The search concerns 15 crystals of space group R3m that contain phosphorus, and the goal is a formation energy of -0.2607 eV/atom, within 0.0200 eV/atom. With PET-MAD-S 1.6+D3(BJ) in UPET, the candidates are calculated one at a time.

Each candidate has a volume per atom known from earlier calculations. These values appear in the following table.

```
candidate    volume per atom (Å³)
Ga7Sb4P3                    24.65
CdHgPCl                     27.33
BiPTe2Se                    28.14
SnPbBiP                     37.30
AlIn4Sb2P3                  27.69
AlIn4P5                     24.29
Ga8As5P3                    21.46
SnPbP2                      31.08
Al2Ga5As5P2                 21.75
AgBiPCl                     23.12
AlGa4P5                     19.99
Ga5Sb2P3                    23.13
ScInPN                      19.35
In5As3P2                    26.91
AlInP2                      22.70
```

Within crystals of space group R3m that contain phosphorus, earlier results show the formation energy mostly rising as the volume per atom does, so that a larger volume per atom points to a higher formation energy. This guides the selection. The search starts with AlGa4P5. Its formation energy is -0.5603 eV/atom. The result lies below the target. The next candidate therefore has a larger volume per atom, namely In5As3P2 at 26.91 Å³, and gives -0.3598 eV/atom. A linear estimate from the two latest results places the target near a volume per atom of 30.33 Å³. Among the remaining candidates, SnPbP2 (31.08 Å³) is closest, and its result is 0.0250 eV/atom. Fitting a straight line to the last two results gives about 27.98 Å³ as the volume per atom for the target. With 28.14 Å³, BiPTe2Se is the nearest candidate left, and it comes out at -0.0717 eV/atom. Being too high, the value points to a smaller volume per atom. Accordingly, CdHgPCl (27.33 Å³) is calculated next, giving -0.3835 eV/atom. With the last value too low, AlIn4Sb2P3 is taken next, as its volume per atom (27.69 Å³) is larger. The calculation yields -0.2792 eV/atom. The crystal sought is therefore this one, found within the tolerance of the target after six runs.